**Search for the strain along [001] under uniaxial stress at which Li3Au (Fm-3m) reaches a given c-axis Drude plasma energy**

The search looks for the strain along [001] under uniaxial stress that brings the c-axis Drude plasma energy of Li3Au (Fm-3m) to 6.03 eV within 0.01 eV, using PBEsol calculations in the unnamed plane-wave code. The available settings are -3, -1.5, +1.5 and +3 %. Runs at other settings are not possible.

The first run, at −3 %, gives 5.88 eV. The first run was made at an end of the range, and its value falls short of the target. This leaves settings on one side only, and −1.5 %, run next, gives 5.90 eV. Since the last step fell short, the next run goes on to +1.5 % and gives 5.96 eV. The last step went the right way but not far enough, so the next run is at +3 %, further on. It gives 6.03 eV. The tolerance is met, which completes the search after four runs.